This search varies the biaxial strain in the (0001) plane for GaInSbAs (R3m). The target volume per atom is 28.2 Å³, within 0.1 Å³. Each run is a calculation with LDA in VASP. Runs are possible only at -1.5, 0, +1.5 and +3 %.

At 0 %, the first run gives 27.8 Å³.

Result so far: too low. From physics, stretching a crystal usually gives it more volume. The search therefore continues with +3 %, which gives 29.0 Å³.

A linear estimate from the last two runs gives about +1.0 %. The run is made at +1.5 %, the nearest setting. Result: 28.4 Å³.

No setting meets the tolerance. The neighbouring settings 0 % and +1.5 % give results on either side of 28.2 Å³. Neither is close enough. The closest is +1.5 %, with 28.4 Å³. A straight line between the two results reaches 28.2 Å³ at about +1.0 %.